# Candidates for a given mean nearest-neighbour distance from crystals that contain indium

Among 11 crystals that contain indium, which one has a mean nearest-neighbour distance of 2.1255 Å? The tolerance is 0.0400 Å. Candidates are calculated one after another with PBE in VASP.

Each candidate's mean atomic mass is already known. The table below shows these values.

```
candidate    structure  mean atomic mass (u)
AlIn2BN4            Pm                  40.4
NbInO4           I-4m2                  45.3
AlGa2In2Sb5         Cm                 100.5
AlGa6InP8           Pm                  50.5
LiInTeSe          P3m1                  82.1
SrMnIn2         I4/mmm                  93.0
In2CdGeO6        P-6m2                  51.1
In2Ag2Bi          P3m1                 130.9
In2AuSb3         P-3m1                 132.0
AlIn3SbAs2P         Pm                  84.3
In2CdSnO6        P-6m2                  55.7
```

The choice of candidates follows a trend seen in earlier results for crystals that contain indium. In these, a higher mean atomic mass usually comes with a larger mean nearest-neighbour distance. We start with In2Ag2Bi. The calculation gives 2.9483 Å. This is too high. A crystal with a lower mean atomic mass is next: LiInTeSe, with 82.1 u. It gives 2.8784 Å. The result exceeds the target. So we choose AlIn2BN4, whose mean atomic mass is lower at 40.4 u. Its result is 1.8001 Å. A straight line through the last two results puts the target at a mean atomic mass of about 53.0 u. Of the crystals left, In2CdGeO6 comes nearest with 51.1 u, and it gives 2.0159 Å. The target is estimated at a mean atomic mass of about 56.5 u by a straight line through the last two points, and In2CdSnO6, with 55.7 u, is the closest remaining choice. It gives 2.1013 Å. This crystal meets the requirement. The search ends after five runs.